A bulk modulus of 108.15 GPa, within 8.00 GPa, is looked for among 9 crystals of four elements. Candidates are calculated singly with PET-OMat-S in UPET. From earlier calculations, the following values of volume per atom are available for the candidates:

| candidate | structure | volume per atom (Å³) |
|---|---|---|
| AlGa4InAs6 | Cm | 24.7 |
| Sr2CrCuO4 | P4/mmm | 14.0 |
| KEuPt2As2 | P-3m1 | 25.0 |
| ZrZnCu2Se4 | Aem2 | 23.7 |
| Mg3Hg3Te5Se | P3m1 | 34.4 |
| In8Sb3As4N | P3m1 | 30.4 |
| TiNb2CN2 | Amm2 | 10.9 |
| TiNbWC2 | R3m | 12.3 |
| ScVPb2O6 | P4/mmm | 13.0 |

Earlier results for crystals of four elements show that those with a larger volume per atom mostly have a lower bulk modulus. This was used to guide the choice of candidates.

First, TiNb2CN2 is tried, giving 264.85 GPa. Too high a value is found, so the search moves to a larger volume per atom. For KEuPt2As2, with 25.0 Å³, 50.47 GPa is obtained. Following a straight line through the last two results, a volume per atom of about 21.2 Å³ should fit. ZrZnCu2Se4, with 23.7 Å³, is the nearest remaining and gives 52.78 GPa. The result is below the target. Sr2CrCuO4, whose volume per atom is smaller (14.0 Å³), is calculated next, and 104.74 GPa is obtained. The target of 108.15 GPa is met within the tolerance, so this crystal is the one that was looked for.